The pressure that gives H3C8NOF2 (P2_1/c) a chosen density

This entry finds the pressure at which the density of H3C8NOF2 (P2_1/c) reaches 2.019 g/cm³, within 0.020 g/cm³. Calculations with r2SCAN+D3(BJ) in the unnamed code supply each value. Only the settings 0, 2, 4 and 6 GPa are available for this search.

Starting at 6 GPa, the calculation gives 2.227 g/cm³. The value so far is too high. Since pressure raises the density, the search moves to 4 GPa, which gives 2.137 g/cm³.

A straight line through the last two runs reaches the target at about 1.4 GPa. The nearest available setting is 2 GPa, and it gives 2.026 g/cm³. With this result inside the tolerance, the search concludes after three runs.